**Setting the ionisation energy of GaAs (zinc blende) through the thickness of a film with (110) faces**

At what thickness of a film with (110) faces does the ionisation energy of GaAs (zinc blende) reach 4.807 eV, to within 0.007 eV? This is answered with a series of PBE calculations in GPAW. Runs are possible at 4.1, 8.2, 12.2 and 16.3 Å and at no other setting.

We start at 12.2 Å, which gives 4.825 eV. The result exceeds the target. To establish the direction, a further run is made at 8.2 Å, returning 4.881 eV.

That step was in the wrong direction. A run at 16.3 Å instead returns 4.808 eV. With this value inside the tolerance, the workflow finishes.